**Search over pressure for a target lattice parameter c of Nb2WS6 (P-6m2)**

The question addressed is at which pressure the lattice parameter c of Nb2WS6 (P-6m2) reaches 18.5547 Å, within 0.0300 Å. This is answered by r2SCAN+D3(BJ) calculations in VASP 6.6.1. Runs are possible at 0, 0.5, 1, 1.5 and 2 GPa and at no other settings.

A first run was made at 0 GPa, giving 18.7103 Å.

Because pressure usually shortens the lattice parameters, a value that is too high indicates on which side the next setting should lie. The run is therefore made with 0.5 GPa. It gives 18.5540 Å. As the target is reached within the tolerance, the search is stopped. Two runs were made in all.